Question: which of 9 crystals of space group Pm-3 reaches a minimum optical phonon frequency of 103.4 cm⁻¹, within 1.0 cm⁻¹? Candidates are taken one by one and calculated with PBEsol in the unnamed code.

The volume per atom of each candidate is known from earlier calculations:

| candidate | volume per atom (Å³) |
|---|---|
| IrW7 | 15.61 |
| AgPtMo6 | 15.34 |
| V6GeSn | 13.87 |
| PtRhMo6 | 15.08 |
| Ta6AlNi | 16.51 |
| CuPtMo6 | 14.80 |
| Ta7Ir | 17.33 |
| Ti7Ir | 15.82 |
| PtIrMo6 | 15.15 |

To choose among the candidates, we use what earlier results show for crystals of space group Pm-3: a larger volume per atom mostly comes with a lower minimum optical phonon frequency.

1. The search begins with IrW7, whose minimum optical phonon frequency is 99.7 cm⁻¹.
2. The result is too low. We move to a crystal with a smaller volume per atom, AgPtMo6 (15.34 Å³), which gives 98.1 cm⁻¹.
3. The result for AgPtMo6 moved away from the target, against the rule of thumb. So volume per atom alone does not settle it, and the search goes on. Since the value lies below the target, we take PtRhMo6, whose volume per atom is smaller at 15.08 Å³. Its result is 102.8 cm⁻¹.

So this crystal meets the target 103.4 cm⁻¹, and no further candidates need to be checked.